Question: at which share of Ge replaced by Si does the lattice parameter c of ZnGeN2 (P2_1/c) reach 5.409 Å, within 0.010 Å? We answer it with calculations using PET-MAD-S 1.6 in UPET 0.3.1. The available settings are 0, 25, 50, 75 and 100 %. There are no runs at any other setting.

First run, at 100 %: 5.258 Å.

Too low at an extreme setting means the search can only move one way. The next run uses 50 % and returns 5.364 Å.

On a straight line through the last two results, the target sits at about 29 %. At 25 %, the nearest setting, we get 5.416 Å.

That is within the tolerance, so the search stops here.